This entry determines, by calculations with SevenNet-0 in SevenNet, the biaxial strain in the (001) plane that brings the volume per atom of BaSrIrO4 (I4mm) to 14.96 Å³ within 0.03 Å³. The available runs are limited to the settings -3, -2, -1 and 0 %.

At -2 %, the starting point, the result is 14.77 Å³. Given that stretching a crystal usually gives it more volume, a value that is too low points towards -1 %. The run at that setting gives 14.94 Å³. This falls within the tolerance of the target, so the search ends.